Search among crystals of space group P-3m1 for a given volume per atom

The question is which of 14 crystals of space group P-3m1 has a volume per atom of 30.8 Å³, within 0.5 Å³. I calculate the volume per atom with r2SCAN+D3(BJ) in the unnamed code, one candidate at a time.

I start from the mean atomic mass, which is available for all candidates:

| candidate | mean atomic mass (u) |
|---|---|
| ZrPt3S8 | 78 |
| LaAl2BiO6 | 50 |
| Zr2NbC3 | 52 |
| ScGaAu2Se4 | 103 |
| MoSeS | 69 |
| MgMn2O8 | 24 |
| SrCa3Nb2O9 | 36 |
| Bi2Se | 166 |
| La2O3 | 65 |
| ScGaAu2S4 | 80 |
| Bi2O3 | 93 |
| W2Se3S | 106 |
| ScGaAu2O4 | 72 |
| ZnH2O2 | 20 |

For crystals of space group P-3m1, earlier results link a higher mean atomic mass to a larger volume per atom in most cases. That guided which candidate I took.

For ZnH2O2, the first candidate, I get 7.9 Å³. The value lies below the target, which points to a higher mean atomic mass. The next candidate is Bi2Se, with 166 u, and it yields 30.9 Å³. This is the crystal I was looking for, so the search ends here.